We want to find the biaxial strain in the (001) plane at which ZrO2 (rutile) has a strain normal to the plane of -0.33 %, allowing a tolerance of 0.08 %. The calculations use rigid-ion Morse in LAMMPS. The calculations are restricted to the following settings: -1, -0.5, +0.5 and +1 %.

Starting at +1 %, we obtain -0.74 %. Because a crystal that is stretched in a plane usually gets thinner across it, a result that is too low tells us which side of the range to try next. We therefore choose +0.5 % and obtain -0.37 %. This lies within the tolerance, which completes the search.